Question: at which biaxial strain in the (010) plane does the density of Sn2SeS (Pmn2_1) reach 5.47 g/cm³, within 0.02 g/cm³? Calculations with rev-vdW-DF2 in VASP 6.6.1 are used to answer it. The available settings are restricted to -2, -1, 0, +1 and +2 %.

Starting point: 0 %, with a result of 5.55 g/cm³. The current value is too high. Since stretching a crystal usually lowers its density, the next run moves to +2 %, which gives 5.39 g/cm³. A straight line through the two latest results gives about +1.0 %. The nearest setting that can be used is +1 %. It gives 5.47 g/cm³. With this result inside the tolerance of the target, the search is complete.

The table that follows summarizes every run, in the order in which it was made.

\begin{tabular}{lr}
\hline
strain (\%) & density (g/cm³) \\
\hline
0 & 5.55 \\
2 & 5.39 \\
1 & 5.47 \\
\hline
\end{tabular}